We looked for the share of Te replaced by Se that brings the density of ZnCd3Te4 (P-43m) to 6.05 g/cm³ (tolerance 0.01 g/cm³), calculating with LDA in the unnamed code. Calculations can only be run at the following settings: 0, 25, 50, 75 and 100 %.

At 75 % the result is 5.90 g/cm³. The value lies below the target, so a second point at 25 % was calculated to fix the direction. It gives 6.01 g/cm³. The last two points, joined by a straight line, meet the target at about 7 %. We used 0 %, the nearest setting, which gives 6.05 g/cm³. That falls within the tolerance, which ends the search after three runs.